Objective: find the pressure at which the lattice parameter a of Si3SnC4 (P-43m) reaches 4.51 Å within 0.01 Å. Each run is a GFN1-xTB calculation in tblite. Runs are available only at the following settings: 0, 4, 8 and 12 GPa.

Run 1, at 0 GPa: 4.54 Å. The current result is too high. It is known that pressure usually shortens the lattice parameters. Accordingly, 4 GPa is chosen next. Result: 4.51 Å. The result agrees with the target of 4.51 Å within the tolerance. The search is complete after two runs.